The target is a density of 5.756 g/cm³ (within 0.005 g/cm³) for InAgSe2 (P-4m2). Calculations with PBEsol in VASP locate the required biaxial strain in the (110) plane. Within this study, simulations are restricted to -1.5, 0, +1.5 and +3 %.

The first run, at 0 %, gives 5.788 g/cm³.

Physical reasoning sets the next step: stretching a crystal usually lowers its density. As the value is too high, the search continues at +1.5 % and obtains 5.753 g/cm³. Since this matches the target of 5.756 g/cm³ within the tolerance, no further runs are needed.